### Solution: tuning the volume per atom of HfSiSnO6 (P2) through the pressure

Here I determine the pressure at which HfSiSnO6 (P2) reaches a volume per atom of 20.2 Å³, within 0.1 Å³, by calculation with SevenNet-l3i5 in SevenNet. Only the following settings can be computed: 0, 1.5, 3 and 4.5 GPa.

Starting at 3 GPa, I get 19.6 Å³.

The result is too low. I know that pressure lowers the volume per atom, so the next setting is 0 GPa. It gives 20.5 Å³.

I draw a straight line through the last two results. It meets the target near 1.0 GPa, so I run at 1.5 GPa, the closest setting, and get 20.0 Å³.

The results for 0 GPa and 1.5 GPa lie on either side of the target of 20.2 Å³, and there is no setting between them. Neither is within the tolerance. The closer one is 1.5 GPa, with 20.0 Å³. By linear interpolation the target corresponds to about 0.9 GPa.